At which thickness of a film with (11-20) faces does the minimum direct gap of AlGaPN (P3m1) reach 1.30 eV, within 0.04 eV? I answer this with optB86b-vdW calculations in VASP 6.6.1. Before these calculations, I relaxed the crystal structures with a different method, r2SCAN. I can only run the calculations at 3.5, 5.2, 7 and 8.7 Å, so the answer must be picked from these settings.

I start at 8.7 Å and get 0.71 eV.

Because the first setting was already the last one available in its direction, a value that is too low leaves me with one side to search. I pick 5.2 Å and obtain 1.29 eV. That is close enough to 1.30 eV, and the search ends.